On the biaxial strain in the (001) plane at which LaB3O6 (C2/c) attains a prescribed minimum direct gap

Calculations with CP2K 2026.2, using LDA, are employed to determine the biaxial strain in the (001) plane at which the minimum direct gap of LaB3O6 (C2/c) equals 5.34 eV to within 0.02 eV. Before these calculations, the structures were relaxed using PBEsol. Calculations are, however, available only at -1.2, 0, +1.2 and +2.4 %, so the answer must be drawn from these settings alone.

A first calculation at 0 % produces 5.47 eV. The result lies above the target, but one run cannot indicate the direction to move. A second run at −1.2 % gives 5.55 eV. A straight line through the last two runs reaches the target at about +1.9 %. The nearest available setting is +2.4 %, which gives 5.28 eV. A linear estimate from the last two points places the target near +1.6 %, so the next run is at +1.2 %, the closest setting available. It gives 5.38 eV. Although the target of 5.34 eV is bracketed by the results for +1.2 % and +2.4 %, two neighbouring settings, it is not matched within the tolerance by either. The best available is +1.2 %, at 5.38 eV. A linear estimate places the target at about +1.7 %.